AlInSbP (Pmm2): finding the pressure that gives a target lattice parameter b

The aim was a lattice parameter b of 4.253 Å for AlInSbP (Pmm2), within 0.002 Å, by varying the pressure. Calculations used PET-MAD-S 1.6 in UPET. Only 0, 0.5, 1 and 2 GPa are available as settings for the runs.

A first calculation at 0 GPa yields 4.276 Å. The current result is too high. Because pressure usually shortens the lattice parameters, the search moved to 1 GPa, which gave 4.252 Å. The target was 4.253 Å, and this result is within the tolerance. The search ended after two runs.